The task is to find the strain along [100] under uniaxial stress that gives Al3InAs2P2 (Pmm2) a minimum direct gap of 1.27 eV, to within 0.01 eV. The minimum direct gap is calculated with PBE in VASP. The available runs are limited to -1.6, -0.8, 0, +0.8 and +1.6 %.

A first calculation at 0 % gives 1.34 eV.

With the value above the target, a probe at +0.8 % follows. It returns 1.37 eV.

A linear estimate from the last two runs puts the target near -1.87 %. We run at -1.6 %, the closest available setting, and obtain 1.25 eV.

The target lies between the results at -1.6 % and 0 %. The next run is therefore at -0.8 %, between the two, and gives 1.30 eV.

The search ends without a setting that meets the tolerance. The target of 1.27 eV is bracketed by the results for -1.6 % and -0.8 %, which are neighbours. Of these, -1.6 % comes closest, with 1.25 eV. Between the two results, a straight line meets the target near -1.28 %.